### Target minimum direct gap across crystals that contain phosphorus

One at a time, 12 crystals that contain phosphorus are calculated with HSEsol in VASP until one reaches a minimum direct gap of 0.60 eV, within 0.06 eV. All calculations use structures previously relaxed with PBEsol. The candidates and their known mean atomic masses:

| candidate | mean atomic mass (u) |
|---|---|
| Al2AsP (P-4m2) | 39.96 |
| AlBP2 (P-4m2) | 24.93 |
| BaPb2P2 (P-3m1) | 122.74 |
| GaInAsP (R3m) | 72.61 |
| Ru3OsP8 (C2/m) | 61.77 |
| GaIn2AsP2 (Imm2) | 72.71 |
| BaGeP2O8 (C2/m) | 33.33 |
| AlIn4Sb2P3 (Cm) | 82.27 |
| InP (zinc blende) | 72.90 |
| KHfPBr2 (P-6m2) | 81.67 |
| Al6InAs2P5 (Imm2) | 41.53 |
| Na6BiP (P-6m2) | 47.24 |

Among crystals that contain phosphorus, earlier results link a higher mean atomic mass to a smaller minimum direct gap in most cases. The search uses this.

1. Candidate one is GaIn2AsP2, at 1.31 eV.
2. Too high, so the search moves to a higher mean atomic mass and takes KHfPBr2 (81.67 u), which yields 1.69 eV.
3. Against the rule of thumb, KHfPBr2 lands further from the target. The mean atomic mass alone does not decide the outcome, and the search continues. Since the result lies above the target, AlIn4Sb2P3 comes next, with a higher mean atomic mass of 82.27 u. Its value is 0.56 eV.

This is the crystal the search was looking for.